## Finding the biaxial strain in the (0001) plane that gives Li2IrOsO6 (R-3) a set density

The density of Li2IrOsO6 (R-3) depends on the biaxial strain in the (0001) plane. We look for the setting that gives 8.203 g/cm³, within 0.010 g/cm³. Each run uses PBE in VASP. Our data set gives results at -3, -2, -1 and 0 % only.

We start at 0 %. The result is 8.130 g/cm³. Our current result is too low. Because stretching a crystal usually lowers its density, we choose -1 % next. That run gives 8.204 g/cm³. We are within the tolerance now, and the search stops after two runs.